### The change in volume per atom of point defects in crystals that contain platinum and the closest match to a target

The task is to find, among 12 point defects in crystals that contain platinum, one with a change in volume per atom of 0.4 % within 0.1 %. Candidates are calculated one by one with PBE+D3(BJ) in VASP. From earlier calculations, the candidates have the following values of distance to the site's neighbours:

| candidate | crystal structure | defect | mean distance to neighbours (Å) |
|---|---|---|---|
| Pt5Se8S2 | P-3m1 | 12.5% Sb | 2.6309 |
| PtSnSe3S | P3m1 | Sb-doped, cell of 24 atoms | 2.8662 |
| TiPtTe3S | Pm | Bi-doped, cell of 24 atoms | 2.8477 |
| PdPtSe4 | P2/m | I-doped, cell of 24 atoms | 2.6924 |
| PdPtTe2S2 | Pm | Cl-doped, cell of 24 atoms | 2.5323 |
| PtSnTe4 | P2/m | Sb-doped, cell of 24 atoms | 3.0042 |
| PtSn2Se6 | P-3m1 | Al-doped, cell of 36 atoms | 2.5978 |
| PtSe2 | CdI2 type | Bi-doped, +1.6% biaxial strain in the (0001) plane, cell of 27 atoms | 2.7250 |
| TiPtSe4 | P-3m1 | S-doped, cell of 24 atoms | 2.4390 |
| PtSnSe4 | P-3m1 | Zr-doped, cell of 24 atoms | 2.6893 |
| Pt5Te2Se3S5 | Cm | 20% Bi | 2.9341 |
| PtTe | R-3m | Au-doped, cell of 28 atoms | 2.7241 |

The search is guided by a trend seen in earlier results for point defects in crystals that contain platinum: where the distance to the site's neighbours is larger, the change in volume per atom is mostly larger as well. For the first candidate, Zr-doped PtSnSe4, the change in volume per atom comes out as -0.2 %. This is too low, so the next candidate has a larger distance to the site's neighbours: Au-doped PtTe, at 2.7241 Å. It gives 0.4 %. This crystal meets the target of 0.4 % within the tolerance and is the one that was looked for.